Finding the strain along [100] under uniaxial stress at which Ga3In3Se4S2 (Cm) reaches a target band gap

Here the strain along [100] under uniaxial stress is varied until the band gap of Ga3In3Se4S2 (Cm) comes to 0.30 eV, allowing 0.01 eV either way. Each run is a rev-vdW-DF2 calculation in VASP. The set of settings is fixed at -3, -2, -1 and 0 %, and runs outside that set are not possible.

I started at 0 %, which gives 0.51 eV. At an end of the range, the first value was too high. There is nothing further out to try, so the search steps inward to -1 %, where the value is 0.44 eV. Drawing a straight line through the last two points puts the target near -3.0 %. I used -3 %, the closest available setting, and got 0.30 eV. That counts as a match for the target, and the search is finished after three runs.